Sought: which of 17 films that contain niobium has a surface energy of 2.29 J/m², within 0.09 J/m². The surface energy is calculated with PBE in VASP, one candidate at a time. Earlier calculations give the following values of mean nearest-neighbour distance for the candidates.

```
candidate,crystal structure,film,mean nearest-neighbour distance (Å)
NbSiAs(100),P4/nmm,7.0 Å,2.578
Ta2NbSiC2(110),I4mm,8.7 Å,2.195
NbW2Mo2(100),C2/m,13.1 Å,2.667
Nb2CN(11-20),P3m1,6.6 Å,1.990
TiNb(100),Cmmm,4.9 Å,2.738
NbAlO4(100),C2/m,5.8 Å,1.853
NbN(10-10),NiAs type,7.7 Å,2.156
Ta2Nb3N5(100),C2,20.7 Å,2.188
TaNbC2(11-20),P-6m2,7.4 Å,2.086
Nb2SiN3(10-10),P-3m1,7.4 Å,1.924
TaNb3V2N6(10-10),P-62m,4.3 Å,2.037
TiNbN2(001),I4_1/amd,4.3 Å,2.136
HfTaNbC3(110),I4mm,6.8 Å,2.187
TaNbN2(11-20),P-6m2,4.5 Å,2.033
YNbO4(001),P2/c,10.6 Å,1.952
NbAlRu2(110),P4/mmm,6.6 Å,2.611
NbPt2(010),Immm,4.0 Å,2.656
```

Previous results for films that contain niobium indicate that a larger mean nearest-neighbour distance mostly comes with a higher surface energy. Candidates were chosen with this in mind.

A first calculation, for Nb2CN(11-20), gives 1.44 J/m². Below target, so the next candidate has a larger mean nearest-neighbour distance: Ta2NbSiC2(110) at 2.195 Å, giving 1.69 J/m². A straight line through the last two results puts the target at a mean nearest-neighbour distance of about 2.687 Å. Of those left, NbW2Mo2(100) comes nearest (2.667 Å) and gives 3.36 J/m². To bring the result down, NbAlRu2(110) is calculated next, with a smaller mean nearest-neighbour distance of 2.611 Å. It gives 2.28 J/m². With this, a crystal matching the target of 2.29 J/m² is identified. The search ends here.